Finding the biaxial strain in the (001) plane that gives BaSnO3 (cubic perovskite) a target volume per atom

To find the biaxial strain in the (001) plane that brings the volume per atom of BaSnO3 (cubic perovskite) to 14.23 Å³ (within 0.03 Å³), I ran a series of rev-vdW-DF2 calculations in CP2K 2026.2. Runs are only possible at -3, -2, -1 and 0 %, so I'll stick to those.

First I tried 0 %. That gives 14.86 Å³. The current value is too high. I went to −1 % because stretching a crystal usually gives it more volume, and that run returned 14.65 Å³.

Linearly, the last two runs point to about −3.0 %. I used −3 %, the nearest available setting, which comes out at 14.24 Å³. Since this is within the tolerance, I ended the search here.